Using Quantum ESPRESSO with PBEsol, we determined which share of Li replaced by K brings the mean nearest-neighbour distance of LiNbO3 (R3c) to 1.9130 Å, allowing a deviation of 0.0080 Å. Runs are available at 0, 25, 50, 75 and 100 % and at no other settings.

At 100 %, the calculated value is 2.0724 Å. Since the first run was made at an extreme setting and the value obtained was too high, the remaining settings all lie on one side. Of these, 50 % is the next, and it gives 1.9810 Å. The change is in the correct direction but too small. A run at 25 %, further along, gives 1.9586 Å. This moves towards the target but does not reach it. Continuing in the same direction to 0 % yields 1.9165 Å. This meets the target within the tolerance, and the search is therefore complete.